### The share of Al replaced by Ga at which Al3InSb4 (P-43m) reaches a given band gap

The question here is what share of Al replaced by Ga brings the band gap of Al3InSb4 (P-43m) to 0.181 eV, within 0.050 eV. Runs with r2SCAN in GPAW are used to find it. Calculations exist at 0, 33.3, 66.7 and 100 %. Settings in between were not run.

The search starts at 33.3 %, where the result is 0.626 eV. The result lies above the target. To learn which way to go, a second run is made at 100 %, giving 0.148 eV. That lies close enough to the target of 0.181 eV, so no further runs are needed.